We search among 10 crystals that contain indium for one with a bulk modulus of 74.45 GPa. A difference of 0.80 GPa is allowed. Each candidate is calculated in turn with PET-OMAD-S in UPET. For each candidate, earlier calculations provide the formation energy. The following table collects them.

```
candidate            formation energy (eV/atom)
AlGaInSb3 (P1)                           −0.096
GaIn3Te3Se (Cm)                          −0.304
Al2In2SbAs2P (Amm2)                      −0.231
AlGa5In2P8 (P3m1)                        −0.343
GaIn4P5 (Imm2)                           −0.233
InBSb2 (R3m)                              0.412
GaIn4Sb5 (I-4m2)                         −0.077
AlIn4BAs6 (C222)                         −0.096
Ga3InAs4 (P-4m2)                         −0.270
AlIn4As5 (R3m)                           −0.229
```

Earlier results for crystals that contain indium show a pattern. Those with a higher formation energy mostly have a lower bulk modulus. We use this to choose the next candidate. First we calculate AlIn4BAs6. Its bulk modulus is 64.02 GPa. The value is below the target. Next comes AlGa5In2P8, whose formation energy is lower at −0.343 eV/atom. The result is 74.22 GPa. With this crystal the search is complete.